# Dependence of the Fermi velocity of LiRh2As (Heusler) on pressure

Calculations with PBEsol, performed in Quantum ESPRESSO, were used to establish at which pressure the Fermi velocity of LiRh2As (Heusler) came to 3.18 ×10⁵ m/s within a tolerance of 0.02 ×10⁵ m/s. Only the settings 0, 3, 6 and 12 GPa were accessible to the calculations.

Starting at 0 GPa, the calculation gave a value of 2.88 ×10⁵ m/s.

Since the first run already lay at an end of the range and fell below the target, the remaining choices lay on a single side. The search moved to 6 GPa, where the result was 3.05 ×10⁵ m/s.

From a linear estimate based on the last two runs, the target was expected at about 10.6 GPa. The next run, at 12 GPa, gave 3.19 ×10⁵ m/s.

As this was within the tolerance, the search stopped at that point.

The table below lists each of these runs in the order in which it was performed.

```
pressure (GPa)  mean Fermi velocity (×10⁵ m/s)
0                                         2.88
6                                         3.05
12                                        3.19
```